## Selection of a crystal with a given band gap from crystals that contain sulfur

Among 15 crystals that contain sulfur, a crystal with a band gap of 2.701 eV (tolerance 0.060 eV) is sought. Candidates are calculated one after the other with revPBE+D3(BJ) using CP2K 2026.2. The crystal structures were relaxed beforehand with PBE+D3(BJ). The following table gives the mean atomic mass, already known, for every candidate.

```
candidate          mean atomic mass (u)
Bi2TeSeS (R3m)                    131.3
Ga7InSe7S (P3m1)                   74.2
HgSO4 (Pmn2_1)                     49.4
SiS2 (Ibam)                        30.7
In6Se5S (Cm)                       93.0
BiSb3Te4S2 (Cm)                   114.9
Sb2S3 (C2/m)                       67.9
Ga2SeS (P-6m2)                     62.6
Ga6TeSe3S2 (P321)                  70.6
Sn4Te4SeS3 (P3m1)                  96.7
Ga6Te2Se3S (P321)                  78.5
MgCuS2 (P-6m2)                     38.0
Ga2SeS (R3m)                       62.6
Bi2TeSeS (P2_1/m)                 131.3
GaAuS2 (R3m)                       82.7
```

The choice is guided by earlier results for crystals that contain sulfur, in which the band gap is mostly smaller where the mean atomic mass is higher.

The first crystal calculated is Sb2S3, with a band gap of 0.756 eV.

As the value lies below the target, SiS2 is selected, having a lower mean atomic mass of 30.7 u. It gives 2.668 eV.

The search is ended here, since this crystal is the one sought. It was found after two runs.